### Screening of crystals of space group F-43m for a target formation energy

Which of 8 crystals of space group F-43m has a formation energy of -0.1741 eV/atom, within 0.0200 eV/atom? Candidates are calculated one after another with MS2, run in VASP 6.6.1.

Earlier calculations give the following values of mean nearest-neighbour distance for the candidates.

```
candidate   mean nearest-neighbour distance (Å)
Mg2TlCd                                   3.100
RbNdMgHg                                  3.546
AlCuAgPt                                  2.653
NaNdMgHg                                  3.261
AlNiCuAg                                  2.565
BaTiSnPbO6                                2.153
KNdMgHg                                   3.463
LiNdMgHg                                  3.154
```

Previous results for crystals of space group F-43m indicate that a larger mean nearest-neighbour distance mostly comes with a higher formation energy. Candidates were chosen with this in mind.

RbNdMgHg is calculated first. Its formation energy comes out as 0.1730 eV/atom. Above target, so the next candidate has a smaller mean nearest-neighbour distance: NaNdMgHg at 3.261 Å, giving -0.0802 eV/atom. A straight line through the last two points meets the target at a mean nearest-neighbour distance of about 3.155 Å. LiNdMgHg is taken as nearest, at 3.154 Å, and gives -0.1680 eV/atom. This crystal is the one sought, and the search ends.